### Finding the strain along [010] under uniaxial stress at which SiGe7 (Amm2) has the desired density

Calculations with PBE, run in GPAW, are used to find the strain along [010] under uniaxial stress that gives SiGe7 (Amm2) a density of 4.684 g/cm³ within 0.004 g/cm³. Runs may be made at -1, 0, +1 and +2 %. No other settings are possible.

The initial run at −1 % gives a value of 4.769 g/cm³.
As stretching a crystal usually lowers its density, and the present result is too high, the setting +1 % lies on the appropriate side. Its run gives 4.711 g/cm³.
A linear estimate through the two latest runs gives about +1.9 %. The run at the nearest setting, +2 %, yields 4.682 g/cm³.
This value meets the tolerance, and no further runs are needed.